**Finding the share of Ge replaced by Si that sets the volume per atom of Fe2GeSn (P-6m2)**

Here the share of Ge replaced by Si is varied until the volume per atom of Fe2GeSn (P-6m2) lies within 0.040 Å³ of 15.701 Å³. Every run uses PET-OMat-S and the program UPET. The settings at which a run can be made are 0, 33.3, 66.7 and 100 %, and none besides.

The opening run is made at 33.3 %, and it returns 15.972 Å³.

Since the result is too high and its trend is not yet known, a second calculation is carried out at 66.7 %, giving 15.679 Å³. This lies within the tolerance, so we are finished after two runs.